**The volume per atom of Ti2Nb2Co5Ni (P4/mmm) as the strain along [110] under uniaxial stress is varied**

At which strain along [110] under uniaxial stress does the volume per atom of Ti2Nb2Co5Ni (P4/mmm) come to 13.31 Å³, within 0.01 Å³? We answered this with PBE calculations in VASP 6.6.1. Only -1.5, -0.75, 0, +0.75 and +1.5 % are available as settings for the runs.

At 0 %, the result is 13.24 Å³.

It is known that stretching a crystal usually gives it more volume. The result so far was too low, so the next setting was +0.75 %. This gave 13.27 Å³.

A straight line through the last two runs reaches the target at about +1.75 %. The nearest available setting is +1.5 %, which gives 13.31 Å³.

This meets the target within the tolerance. The search required three runs.